Finding a target minimum direct gap among crystals of three elements

Which of 12 crystals of three elements has a minimum direct gap of 1.08 eV, within 0.07 eV? We calculate the minimum direct gap for one candidate at a time, with AM05 in Quantum ESPRESSO 7.5.

Earlier calculations give the formation energy of each candidate. The table below lists them.

| candidate | structure | formation energy (eV/atom) |
|---|---|---|
| B3PN2 | I-4m2 | -0.543 |
| VFeBi | half-Heusler | 0.189 |
| YNbO4 | P-4m2 | -2.924 |
| CaLiP | P-62m | -1.013 |
| MgZnO2 | P4/mmm | -1.960 |
| ZrPdSi | half-Heusler | -0.816 |
| ZnBeS2 | P3m1 | -0.830 |
| CaCu2S2 | I4/mmm | -0.817 |
| LaAlO3 | P3m1 | -2.697 |
| Rb2PtC2 | P-3m1 | 0.000 |
| Ca4TeSe3 | Pm-3m | -1.889 |
| TiSiC2 | P6_3mc | -0.069 |

Earlier results for crystals of three elements show a pattern. Those with a higher formation energy mostly have a smaller minimum direct gap. We use this to choose the next candidate.

First we calculate ZrPdSi. Its minimum direct gap is 1.21 eV. Too high. We need a higher formation energy, so we take B3PN2 (-0.543 eV/atom). It gives 1.43 eV. Against the rule of thumb, B3PN2 takes us away from the target. The formation energy is not the only factor. The search continues. With the result too high, Rb2PtC2 is taken next, as its formation energy of 0.000 eV/atom is higher. It gives 1.08 eV. It is within the tolerance, so the search ends with this crystal.